Searching films with (110) faces that contain silicon for a target work function

Using PBEsol in the unnamed code, we calculate the work function of 15 films with (110) faces that contain silicon one by one until one reaches 4.813 eV, within 0.030 eV.

The table below lists the mean nearest-neighbour distance of each candidate, taken from earlier calculations.

```
candidate           crystal structure                     film  mean nearest-neighbour distance (Å)
Ti7Ru14Si5Pb2(110)                  –  15 Å, Pb at the surface                                2.542
Co3Ru2Si5(110)                 P4/mmm                    8.1 Å                                2.342
RuSi(110)                   CsCl type                    4.1 Å                                2.457
Ni2Ir7Ru5Si14(110)                  –  15 Å, Ni at the surface                                2.446
TiPdSi(110)              half-Heusler                    6.2 Å                                2.449
NbNiSi(110)              half-Heusler                    4.0 Å                                2.351
Al2Ni3Si(110)                       –  12 Å, Si at the surface                                2.432
Mn5Al3Co10Si2(110)                  –  10 Å, Si at the surface                                2.382
Ti7Ru14Si5Sn2(110)                  –  15 Å, Sn at the surface                                2.541
HfTiSi2Ge2(110)                  F222                   10.7 Å                                2.560
ThSi2(110)                   I4_1/amd                    7.2 Å                                2.606
TiNbSi4(110)                     F222                    6.2 Å                                2.439
MnCo2Si(110)                        –   8 Å, Co at the surface                                2.349
HfPtSi(110)                      Pnma                    6.7 Å                                2.475
IrRuSi2(110)                   P4/mmm                   19.0 Å                                2.478
```

To choose among the candidates, we use what earlier results for films with (110) faces that contain silicon show: a larger mean nearest-neighbour distance mostly comes with a smaller work function.

The first calculation, for TiNbSi4(110), gives a work function of 4.236 eV. That is too low, so the next candidate has a smaller mean nearest-neighbour distance: Co3Ru2Si5(110), with 2.342 Å. It gives 4.804 eV. This crystal meets the target of 4.813 eV, and the search stops after two runs.